Among 14 crystals of space group R-3m, the one sought has a band gap of 3.9 eV, allowing 0.1 eV. Its band gap is obtained candidate by candidate with HSE06 in VASP. Structural relaxation preceded these calculations and was done with PBEsol. Known values of mean atomic mass for all candidates are listed below.

```
candidate   mean atomic mass (u)
K4TaInCl12                    49
LiInO2                        38
Cu3AuO2                       70
K4CdAs2                       60
RbYS2                         60
RbScS2                        49
Y2ScGaN4                      44
RbLaS2                        72
SrEu2P2O8                     45
Ni3Pb2Se2                    107
NaYSe2                        67
TlBiS2                       119
AlBN2                         16
MgCdSe2                       74
```

In earlier results for crystals of space group R-3m, crystals whose mean atomic mass is higher mostly had a smaller band gap. The search follows this rule within the family. The search opens with K4TaInCl12, whose band gap comes out as 2.8 eV. The value is below the target. A candidate with a lower mean atomic mass, LiInO2 at 38 u, gives 3.9 eV. This crystal matches the target of 3.9 eV and is the one that was looked for. The search ends after two runs.